### What shear strain between [11-20] and [0001] gives GdInAu (P-62m) the wanted mean nearest-neighbour distance

I search for the shear strain between [11-20] and [0001] that gives GdInAu (P-62m) a mean nearest-neighbour distance of 2.9368 Å (tolerance 0.0020 Å), calculating with PBE in VASP. Runs are possible at 0, +1.5, +3 and +4.5 % only, so I have to work with those points.

I start at 0 %, which gives 2.9657 Å.

The first run already sat at an end of the available settings and gave a value that is too high. Only one direction is left to try. I took +1.5 %, which gives 2.9544 Å.

From a straight line through the last two runs the target should lie at about +3.8 %. At +4.5 %, the closest I can use, I get 2.9326 Å.

The results at +1.5 % and +4.5 % bracket the target. I try +3 %, in between, and get 2.9434 Å.

Search finished with no setting inside the tolerance. +3 % and +4.5 % sit next to each other and their results enclose 2.9368 Å. The better of the two is +4.5 %, giving 2.9326 Å. A straight line through both results crosses 2.9368 Å at about +3.9 %.